## Search among crystals that contain antimony for a crystal with a given lattice thermal conductivity at 300 K

Among 11 crystals that contain antimony, a crystal with a lattice thermal conductivity at 300 K of 11.68 W/(m K), within 0.60 W/(m K), was sought. Candidates were calculated one after another using PBEsol in VASP.

The following values of transverse speed of sound, one per candidate, came from earlier calculations.

```
candidate	transverse speed of sound (km/s)
Al2GaSb2As (Cm)	2.674
AlIn2SbP2 (P3m1)	2.410
CsZnSb (P-6m2)	1.862
Al3Ga3Sb5As (P3m1)	2.494
Al4Sb3As (P3m1)	2.675
Al2InSbP2 (I-4m2)	2.974
LuPdSb (half-Heusler)	2.230
Al5Sb3P2 (R3m)	3.017
InAlSb2 (P3m1)	2.188
AlGa2In2Sb5 (I-4m2)	2.173
Ga4SbAs3 (P-43m)	2.674
```

Among crystals that contain antimony, a higher transverse speed of sound had mostly gone with a higher lattice thermal conductivity at 300 K in earlier results, and the choice was guided by this. Starting with Al3Ga3Sb5As, the result was 19.22 W/(m K). To bring the value down toward the target, AlGa2In2Sb5 was taken next for its lower transverse speed of sound of 2.173 km/s. The result was 10.83 W/(m K). A straight line through the last two results put the target at a transverse speed of sound of about 2.206 km/s. Of the remaining candidates, InAlSb2 came nearest, with 2.188 km/s, and it gave 11.61 W/(m K). This crystal met the tolerance, and the search ended with it. In total, three runs were made.